**Determination of the strain along [001] under uniaxial stress that gives SrLi2Ta2O7 (I4/mmm) a specified density**

To establish the strain along [001] under uniaxial stress that gives SrLi2Ta2O7 (I4/mmm) a density of 6.53 g/cm³, within 0.01 g/cm³, a series of PBE calculations is run in VASP. Calculations are available only at -1.5, 0, +1.5 and +3 %.

Starting at -1.5 %, the calculation gives 6.60 g/cm³. So far the result is too high. It is known that stretching a crystal usually lowers its density. The search therefore moves to 0 %, and the result there is 6.53 g/cm³. The target of 6.53 g/cm³ is thus reached at 0 %, where the calculation gives 6.53 g/cm³.